### Finding the strain along [111] under uniaxial stress at which BaZrO3 (cubic perovskite) has a desired volume per atom

Calculations with rigid-ion Morse in LAMMPS were used to locate the strain along [111] under uniaxial stress at which the volume per atom of BaZrO3 (cubic perovskite) came to 14.88 Å³, within 0.01 Å³. Only the settings -0.8, 0, +0.8 and +1.6 % were available for the calculations.

We started at +0.8 % and obtained 14.82 Å³. The value obtained so far was too low. Since stretching a crystal usually gives it more volume, the search moved to +1.6 %, which gave 14.87 Å³. With this value within the tolerance, the search ended.